# Searching among crystals of three elements for a chosen effective electron mass

Which of 10 crystals of three elements has an effective electron mass of 0.359 mₑ, within 0.010 mₑ? To answer this, the effective electron mass of one candidate after another is calculated with PBE+D3(BJ) in VASP. The geometries of the crystals come from an earlier relaxation with PBEsol. The band gap of each candidate is already known from earlier calculations and is listed in the table below.

```
candidate          band gap (eV)
Zn4Te3S (Cc)               0.963
Na3Ag2Cl5 (Immm)           1.972
K6ICl5 (Cmmm)              4.645
GeSeS (Pc)                 1.778
Ge2SiN4 (R3m)              2.035
ZnIn2Te4 (I-4)             0.938
SiGe3O8 (R-3)              1.662
Ag5BrCl4 (I4/mmm)          0.584
Si3GeO8 (C2/m)             3.909
SiGe5N8 (I-4)              2.143
```

Among crystals of three elements, a larger band gap has mostly gone together with a larger effective electron mass in earlier results, and the search uses this as a guide.

The first candidate is Ge2SiN4, and its effective electron mass comes out as 0.372 mₑ. Since the last result is too high, Na3Ag2Cl5 is chosen next for its smaller band gap of 1.972 eV. The calculation gives 0.361 mₑ. This is the crystal the search was looking for, so no further candidates need to be checked.